At which biaxial strain in the (001) plane does the mean nearest-neighbour distance of V3Ge (Pm-3n) reach 2.341 Å, within 0.005 Å? Calculations with PBEsol in VASP answer this. Each run must use one of the following settings: -4.5, -3, -1.5 and 0 %.

The first run, at 0 %, gives 2.423 Å. It is known that stretching a crystal usually moves its atoms apart. As the value so far is too high, -1.5 % is chosen next and yields 2.374 Å. The last two runs give a linear estimate of about -2.5 %, so the next run is at -3 %, the nearest available setting. It gives 2.342 Å. The tolerance is met, which completes the search after three runs.